Which of 10 crystals of four elements has an effective electron mass of 0.18 mₑ, within 0.02 mₑ? The effective electron mass is calculated with PBE in VASP for one candidate at a time. The table below lists the band gap of every candidate, taken from earlier calculations.

| candidate | structure | band gap (eV) |
|---|---|---|
| CsRb3ICl3 | Pm-3m | 4.38 |
| SrBPF10 | P-62m | 7.26 |
| K6SbPTe8 | Amm2 | 0.32 |
| Cd12TeSe9S2 | Cm | 0.59 |
| Ag6TeSCl2 | C2 | 0.50 |
| K2Na5AgSe4 | Cm | 1.00 |
| K2Sr2Si2O7 | P-3 | 3.19 |
| YGa9In2N12 | P1 | 1.18 |
| Rb2NaBiCl6 | P4/mmm | 1.62 |
| Al3Ga4InO12 | R3 | 2.97 |

The choice relies on earlier results for crystals of four elements: where the band gap is larger, the effective electron mass is mostly larger.

1. Candidate 1, Ag6TeSCl2: effective electron mass 0.13 mₑ.
2. Below target. K2Na5AgSe4, whose band gap is larger at 1.00 eV, gives 0.19 mₑ.

This crystal matches the target of 0.18 mₑ. The search ends after two runs.